Sought here is the biaxial strain in the (001) plane that gives TaIrS4 (Pmn2_1) a minimum direct gap of 0.37 eV within 0.01 eV. The values come from PBE+D3(BJ) in GPAW. Runs are possible only at -0.8, 0, +0.8 and +1.6 %.

With +0.8 % as the starting point, the value is 0.34 eV.

That is too low, and one run does not show which way to go, so a second run follows at +1.6 %. It gives 0.37 eV. The target of 0.37 eV is met within the tolerance, and the search is complete after two runs.